The following question is considered: at which biaxial strain in the (001) plane is an in-plane stress of 1.3 GPa obtained for Li4Mg (C2/m), within 0.1 GPa? It is answered by calculations with MACE-MPA-0 in MACE 0.3.16. The settings open to calculation are restricted to -3, -1.5, +1.5 and +3 %.

A first calculation is made at −3 %, giving −1.4 GPa. The value obtained so far is too low. Since more stretching needs more tensile stress, the next run is made at +1.5 %, which gives 0.7 GPa. A straight line through the last two runs reaches the target at about +2.8 %. The nearest available setting is +3 %, which gives 1.3 GPa. With this result the target of 1.3 GPa is reached within the tolerance, and the search is ended.